# Finding the thickness of a film with (10-10) faces that gives Al2In (CdI2 type) a chosen surface energy

We seek the thickness of a film with (10-10) faces at which Al2In (CdI2 type) has a surface energy of 0.36 J/m², to within 0.01 J/m². The answer comes from PBE calculations run in GPAW 26.7.0. Runs can be carried out at 8, 10.6, 13.3 and 15.9 Å, and at no other setting.

At 8 Å, the first calculation gives 0.48 J/m². The opening run, at an outermost setting, returned a value above the target. All remaining candidates lie on one side of it. The search continues with 13.3 Å, which gives 0.28 J/m². The results at 8 Å and 13.3 Å bracket the target. A run at 10.6 Å, which lies between them, gives 0.36 J/m². The target of 0.36 J/m² is thus met within the tolerance. The search ends after three runs.